### Screening films with (0001) faces for a target surface energy

Which of 10 films with (0001) faces has a surface energy of 1.6 J/m², within 0.1 J/m²? The surface energy is calculated for one candidate at a time with PET-OMat-S+D3(BJ) in UPET 0.3.1.

From earlier calculations, the mean nearest-neighbour distance of every candidate is already known, as listed below.

```
candidate       crystal structure    film  mean nearest-neighbour distance (Å)
Gd2O3(0001)                 P-3m1   5.8 Å                                 2.32
Lu2O3(0001)                 P-3m1  17.3 Å                                 2.21
Ge3N4(0001)                P6_3/m   6.2 Å                                 1.79
LaCl3(0001)                P6_3/m   4.4 Å                                 2.80
B6As(0001)                   R-3m   7.9 Å                                 1.74
Al2O3(0001)                  R-3c   8.8 Å                                 1.80
Rh2O3(0001)                  R-3c   9.3 Å                                 1.98
Sc2O3(0001)                  R-3c   7.2 Å                                 2.04
Si3N4(0001)                P6_3/m   5.8 Å                                 1.67
CaMg2Bi2(0001)              P-3m1   7.6 Å                                 2.91
```

Guiding the choice is a trend seen in earlier results for films with (0001) faces: a larger mean nearest-neighbour distance mostly goes with a lower surface energy.

For CaMg2Bi2(0001), the first candidate, the result is 0.7 J/m². With the value below the target, Lu2O3(0001) is tried next for its smaller mean nearest-neighbour distance of 2.21 Å. The result is 1.1 J/m². For Rh2O3(0001), chosen for its smaller mean nearest-neighbour distance of 1.98 Å after a result that was too low, the calculation gives 1.7 J/m². That is close enough to 1.6 J/m², so the search stops after three runs.